At which biaxial strain in the (001) plane does MgF2 (rutile) attain an in-plane stress of −1.8 GPa, within a tolerance of 0.4 GPa? Calculations with PBE in VASP are used to answer this. Runs can be carried out at -2, -1, +1 and +2 % only.

An initial calculation at −2 % yields −3.8 GPa. The present value is too low. As more stretching needs more tensile stress, the appropriate next setting is −1 %. The calculation at this setting gives −1.8 GPa. This result is within the tolerance, and the search ends after two runs.